## Determination of the pressure giving a set lattice parameter a for Co3IrSi3Ge (R3)

Target: a lattice parameter a of 6.4211 Å within 0.0040 Å for Co3IrSi3Ge (R3). Variable: pressure. Calculations: PBE, VASP. Given: calculations can be carried out at 0, 2.5, 5 and 7.5 GPa and at no intermediate or further setting.

Run 1 (0 GPa): 6.4447 Å. Result so far: too high. Known relation: pressure usually shortens the lattice parameters. Next setting accordingly: 2.5 GPa. Value: 6.4187 Å.

This is within the tolerance, and the search ends. Interpolating between the runs gives about 2.27 GPa for exactly 6.4211 Å.